### Searching crystals of space group C2/m for a target volume per atom

To find a volume per atom of 30.0 Å³ within 0.6 Å³ among 15 crystals of space group C2/m, the candidates are calculated one by one with PET-OMAD-S in UPET.

The candidates and their known mean atomic mass are listed in the table below.

| candidate | mean atomic mass (u) |
|---|---|
| Zr3Hf3N4 | 86.52 |
| Cu3Au4PdSn4 | 129.98 |
| Pb4Te2SeS | 149.38 |
| Nb3WO8 | 49.21 |
| W2Mo3 | 131.11 |
| AgAuPd6Sn4 | 118.18 |
| K2WO4 | 46.58 |
| Na3HF2 | 18.00 |
| ScAlO3 | 23.99 |
| Zr6C5 | 55.22 |
| Ta3CN2 | 97.15 |
| CdPb5S6 | 111.73 |
| Ge3SnTe2Se2 | 93.72 |
| VW2Si4Ge2 | 75.14 |
| TiIr3O8 | 62.71 |

Among crystals of space group C2/m, a higher mean atomic mass mostly goes with a larger volume per atom, according to earlier results. The search makes use of this.

The calculation for ScAlO3, taken first, yields 10.3 Å³. To raise the value, the next candidate is W2Mo3, with a higher mean atomic mass of 131.11 u. Its result is 15.5 Å³. This result is too low, so the next candidate has a higher mean atomic mass: Pb4Te2SeS, with 149.38 u. It gives 30.1 Å³. With this result the search for a crystal matching 30.0 Å³ is complete.